For NbSn2 (Fddd), I need the strain along [001] under uniaxial stress that brings the volume per atom to 22.73 Å³, within 0.03 Å³. The runs use PET-MAD-S 1.6 in UPET. I have no settings other than -2.4, -1.2, 0, +1.2 and +2.4 % to work with.

I start at 0 %. It gives 22.44 Å³. So far the result is too low. I know that stretching a crystal usually gives it more volume. That points to +2.4 %, and there I got 22.74 Å³. That meets the target of 22.73 Å³, and I end the search. An interpolation between runs puts 22.73 Å³ at about +2.32 %.